This section determines the biaxial strain in the (110) plane that brings the strain normal to the plane of CdO (zinc blende) to -1.25 %, to within 0.30 %, using PBEsol as implemented in GPAW 26.7.0. Calculations are available only at the settings -2, -1, +1 and +2 %.

The search begins at -2 %, where the result is 2.68 %. At this stage the value was too high. It is known that a crystal that is stretched in a plane usually gets thinner across it. The search therefore turned to -1 %, and the result was 1.34 %. From the last two runs, a linear estimate puts the target at roughly +0.9 %. At +1 %, the nearest setting available, the result is -1.33 %. This is close enough to the target of -1.25 %, and the search stops.

The complete sequence of runs is shown in the table that follows, from first to last.

| strain (%) | normal strain (%) |
|---|---|
| -2 | 2.68 |
| -1 | 1.34 |
| 1 | -1.33 |